## Selecting from crystals that contain silver by their bulk moduli

Which of 15 crystals that contain silver has a bulk modulus of 54.61 GPa, within 5.00 GPa? To answer this, PET-OMat-S calculations are run in UPET on one candidate after another.

The formation energy of each candidate, known from earlier calculations, is listed in the table below.

| candidate | structure | formation energy (eV/atom) |
|---|---|---|
| Al5AgWMo | P4/mmm | -0.069 |
| In2AgSn | P4/mmm | 0.013 |
| AgAuPd2 | C2/m | -0.088 |
| Ag4Bi4Se7S | R3m | -0.248 |
| NiCu2Ag3Sn2 | Amm2 | 0.049 |
| ZnAg6Si | Pmm2 | 0.055 |
| CuAg3 | I4/mmm | 0.074 |
| TiCuAg2 | P3m1 | 0.069 |
| AgAuPt3 | P-1 | 0.019 |
| CoAgPdPt | Pmmm | 0.115 |
| LaZnAg | P-6m2 | -0.353 |
| Cu3AgAs4S4 | Pm | -0.145 |
| CoCuAgMo | F-43m | 0.415 |
| In8Co2AgAu | P422 | 0.009 |
| Cd3CoAgPt3 | P4mm | -0.004 |

The choice was guided by a trend seen in earlier results for crystals that contain silver, namely that a higher formation energy mostly comes with a higher bulk modulus. For Cu3AgAs4S4, the first candidate, the bulk modulus is 61.47 GPa. The value exceeds the target, and the search therefore moves to a lower formation energy. For Ag4Bi4Se7S, with a formation energy of -0.248 eV/atom, the result is 54.78 GPa. This crystal is therefore the one that was sought, found after two runs.